**Dependence of the transverse strain of Ti (hcp) on strain along [11-20] under uniaxial stress**

For Ti (hcp), the strain along [11-20] under uniaxial stress is sought at which the transverse strain equals 0.399 % within 0.040 %. All runs use MACE-MPA-0 in MACE. Calculations are available only at the following settings: -1, -0.5, +0.5 and +1 %.

Starting at +1 % yields -0.435 %. Given that a crystal that is stretched in one direction usually shrinks across it, and that the present result is too low, the search continues with +0.5 %. The value there is -0.215 %. Drawing a straight line through the two latest results puts the target near -0.90 %. At -1 %, the nearest setting, the result is 0.409 %. Here the result is close enough to 0.399 % to fall within the tolerance, which ends the search.